### Finding the pressure that gives Si3Ge2SnC2 (Pm) its target change in volume per atom

We look for the pressure that gives Si3Ge2SnC2 (Pm) a change in volume per atom of -11.6 %, to within 0.5 %, using PBEsol in GPAW. We can run the calculations only at 5, 10, 15 and 20 GPa.

We begin with 15 GPa, which yields -10.6 %.
The result lies above the target. To find out which way to go, we run at 20 GPa and get -13.1 %.
The search ends here without a setting that fits. Results for 15 GPa and 20 GPa lie on either side of -11.6 %, and neither is close enough. Of the two, 15 GPa is closest, giving -10.6 %. Interpolating linearly between them gives about 17.0 GPa.